# Finding the biaxial strain in the (0001) plane at which YSc5N6 (P-3m1) reaches a target strain normal to the plane

Calculations with PET-OMAD-S in UPET 0.3.1 are used to locate the biaxial strain in the (0001) plane at which YSc5N6 (P-3m1) has a strain normal to the plane of 0.76 %, within 0.10 %. Calculations are available only at -2.4, -1.2, +1.2 and +2.4 %.

The first run, at -2.4 %, gives 1.04 %.
It is known that a crystal that is stretched in a plane usually gets thinner across it. Given a result that is too high, the search continued with -1.2 %, which gave 0.52 %.
No available setting meets the tolerance. The results for -2.4 % and -1.2 %, which are neighbours, bracket the target of 0.76 % without reaching it. Of the two, -1.2 % comes closest at 0.52 %. Linear interpolation places the target at about -1.8 %.